# Search over the pressure for a target lattice parameter c of Sc2GeTe2Se2 (I-4m2)

The question was at which pressure Sc2GeTe2Se2 (I-4m2) would have a lattice parameter c of 11.58 Å, to within 0.01 Å. Calculations with MACE-MPA-0 in MACE were used to answer it. We were able to run the calculations at 0, 1, 2, 3 and 4 GPa and at no other settings.

A first run was made at 0 GPa. It gave 11.72 Å. At this point the value was too high. From physics, pressure usually shortens the lattice parameters. Following this, 1 GPa was run next and gave 11.65 Å. A linear estimate from the last two runs put the target at about 2.0 GPa. The closest setting available was 2 GPa, and the run there gave 11.58 Å. As this was close enough to 11.58 Å, the search was finished.